The search covers 10 crystals that contain copper, with the goal of a formation energy of -0.3226 eV/atom within 0.0200 eV/atom. One candidate at a time is calculated with r2SCAN, run in GPAW 26.7.0.

The table below gives the volume per atom of each candidate, taken from earlier calculations.

| candidate | volume per atom (Å³) |
|---|---|
| CdCu2GeSe4 (I-42m) | 23.15 |
| Cu4Hg2GeSnSe8 (Amm2) | 24.08 |
| Cu2GeSe3 (Cc) | 21.65 |
| NaCuHg (P-6m2) | 20.64 |
| CaCu2GeSe4 (I-42m) | 24.04 |
| LiCuH2 (P4/mmm) | 7.99 |
| CuAu2Bi (Heusler) | 19.58 |
| Al2Cu (P4/mmm) | 15.97 |
| InCu2Ag (F-43m) | 15.49 |
| TiCu6Mo (Pmm2) | 12.66 |

The search is guided by a trend seen in earlier results for crystals that contain copper, where a larger volume per atom mostly comes with a lower formation energy.

We begin with TiCu6Mo, for which the calculation gives 0.1032 eV/atom. To bring the value down toward the target, we move to a larger volume per atom with NaCuHg, whose volume per atom is 20.64 Å³. Its result is 0.0559 eV/atom. The value is above the target. The next candidate therefore has a larger volume per atom: Cu4Hg2GeSnSe8, at 24.08 Å³, gives -0.3210 eV/atom. Its result matches the target of -0.3226 eV/atom within the tolerance, so the search stops after three runs with this crystal.